Tuning the density of Ta2O5 (Pbam) by share of Ta replaced by Nb

The aim is to find the share of Ta replaced by Nb at which Ta2O5 (Pbam) has a density of 4.9 g/cm³, to within 0.1 g/cm³. Calculations were carried out with PBEsol in VASP. The setting may take the values 0, 25, 50, 75 and 100 % and no others.

The value obtained at 25 %, the starting point, is 5.4 g/cm³.

Being above the target, the first value does not by itself indicate how to proceed, so 50 % is tried next and gives 4.8 g/cm³.

This result is close enough to the target, within the stated tolerance, and the search ends at this point.